# Which biaxial strain in the (001) plane puts the density of GaIn5Sb4P2 (Cm) where I want it

Question for this entry: at which biaxial strain in the (001) plane does the density of GaIn5Sb4P2 (Cm) come to 5.100 g/cm³ (within 0.010 g/cm³)? I answer it with PBE runs in VASP 6.6.1. My runs have to be done at one of -2, -1, 0, +1 and +2 %.

I started at +2 % and got 5.031 g/cm³. So far the result is too low. I know that stretching a crystal usually lowers its density, so the next setting to try was +1 %. It gave 5.102 g/cm³. That matches 5.100 g/cm³ within tolerance. Done. I estimate by interpolation that exactly 5.100 g/cm³ lies at about +1.03 %.